Using MACE-MPA-0 in MACE, we calculate the longitudinal speed of sound of 11 crystals of space group Imma one by one until a value of 5.259 km/s, within 0.090 km/s, turns up.

From earlier calculations, the volume per atom of each candidate is already known:

| candidate | volume per atom (Å³) |
|---|---|
| TiCrAgS4 | 19.64 |
| TaNbAl4 | 16.09 |
| Zr2SiN4 | 11.99 |
| CsAlSO | 24.37 |
| TiVMn | 13.91 |
| NiIr | 12.95 |
| FeNi2Pt | 12.60 |
| MgScGaO4 | 11.53 |
| MgZnGeS4 | 19.99 |
| MgZnSiS4 | 18.99 |
| MgGa2O4 | 10.50 |

The choice is guided by earlier results for crystals of space group Imma, where a larger volume per atom mostly went along with a lower longitudinal speed of sound.

We start with MgZnSiS4. Its longitudinal speed of sound comes out as 6.101 km/s. The value is above the target. A larger volume per atom is therefore sought, and CsAlSO (24.37 Å³) is calculated next, giving 4.722 km/s. Because the result is too low, MgZnGeS4 is calculated next. Its volume per atom of 19.99 Å³ is smaller, and it yields 5.180 km/s. The result is close enough to 5.259 km/s, so we have found the crystal we were after.